At which biaxial strain in the (100) plane does the density of Al4Ni3 (C2/m) come to 4.893 g/cm³, within 0.006 g/cm³? We answer this with calculations using PBEsol in VASP 6.6.1. The settings available for the runs were -2.4, -1.2, 0, +1.2 and +2.4 %, and no others.

At 0 %, the first calculation gives 4.806 g/cm³. The value so far is too low. Since stretching a crystal usually lowers its density, the next setting should lie on the side that corrects this, so we try -2.4 %, which gives 4.892 g/cm³. That is close enough to the target of 4.893 g/cm³, and the search stops after two runs.